At which share of Ni replaced by Zn does the transverse speed of sound of TiNi4SiO8 (F-43m) reach 3.435 km/s, within 0.010 km/s? To answer this, calculations with PBEsol in the unnamed plane-wave code are run at several settings. The calculations, however, can only be carried out at 25, 50, 75 and 100 %, and at no other settings.

Starting at 25 %, we obtain 3.538 km/s. An extreme setting was used for the first run, and the value it produced is too high. This leaves settings on one side only, and the natural next step is 50 %. That run gives 3.494 km/s.

If the last two results are joined by a straight line, the target falls at about 84 %. The closest setting on offer is 75 %, which gives 3.429 km/s. With this result inside the tolerance, the search stops, having taken three runs in total.